## Dependence of the volume per atom of Nb2O5 (C2/m) on the strain along [001] under uniaxial stress and choice of a working point

We look for the strain along [001] under uniaxial stress that brings the volume per atom of Nb2O5 (C2/m) to 13.42 Å³ within 0.01 Å³, calculating with HISS in the unnamed plane-wave code. Calculations are available only at the following settings: -3, -2, -1 and 0 %.

At 0 %, the starting point, the calculation gives 13.71 Å³. The present result is too high, and stretching a crystal usually gives it more volume. This points to -2 % as the next setting. There the value comes out at 13.52 Å³. Assuming a straight-line dependence through the last two runs, the target would be met at about -3.1 %. At -3 %, the nearest available setting, the result is 13.42 Å³. The result lies close enough to the target of 13.42 Å³, and the search stops after three runs.